Which of these 11 crystals that contain titanium has a formation energy of -1.8928 eV/atom, within 0.0900 eV/atom? We find out by calculating one candidate after another with PBEsol in Quantum ESPRESSO.

Known mean nearest-neighbour distances of the candidates, from earlier calculations:

```json
[
  {"candidate": "TiNb2VSe8", "structure": "C2/m", "mean nearest-neighbour distance (Å)": 2.5035},
  {"candidate": "BaSrTiSnO6", "structure": "Pmm2", "mean nearest-neighbour distance (Å)": 2.1092},
  {"candidate": "Ti2GaRh", "structure": "Pmmm", "mean nearest-neighbour distance (Å)": 2.7043},
  {"candidate": "Hf2TiNb2C5", "structure": "I4mm", "mean nearest-neighbour distance (Å)": 2.1970},
  {"candidate": "Ti3AsO2", "structure": "P-3m1", "mean nearest-neighbour distance (Å)": 2.2018},
  {"candidate": "TiSi2", "structure": "P6_222", "mean nearest-neighbour distance (Å)": 2.5583},
  {"candidate": "TiMo2CN2", "structure": "P-3m1", "mean nearest-neighbour distance (Å)": 2.1235},
  {"candidate": "Sr2TiSnO6", "structure": "P4/mcc", "mean nearest-neighbour distance (Å)": 2.0946},
  {"candidate": "TiAlCoAg", "structure": "P4mm", "mean nearest-neighbour distance (Å)": 2.5464},
  {"candidate": "Ti3VO8", "structure": "Cm", "mean nearest-neighbour distance (Å)": 1.8318},
  {"candidate": "Hf5TiSi4", "structure": "P4/m", "mean nearest-neighbour distance (Å)": 2.5832}
]
```

In earlier results for crystals that contain titanium, mean nearest-neighbour distance and formation energy mostly rise together: a larger mean nearest-neighbour distance, a higher formation energy. That tells us where to look.

Starting with BaSrTiSnO6, we get a formation energy of -2.7703 eV/atom. Too low. So next a crystal with a larger mean nearest-neighbour distance: Ti3AsO2, whose mean nearest-neighbour distance is 2.2018 Å. It gives -1.8382 eV/atom. That settles it. This crystal is the one looked for.